The question is which biaxial strain in the (001) plane brings the band gap of NaI (rock salt) to 6.764 eV, within 0.005 eV. Each run uses GLLB-SC in GPAW 26.7.0. Structures were relaxed beforehand with PBEsol. Available settings for runs: -1.2, 0, +1.2 and +2.4 %, and none in between.

The search starts at 0 % and gets 6.750 eV. One run cannot tell which way raises the value. A run at +2.4 % gives 6.675 eV. Wrong direction. The next run, at -1.2 % on the other side, gives 6.767 eV. This is within tolerance of the target, 6.764 eV, and the search ends after three runs.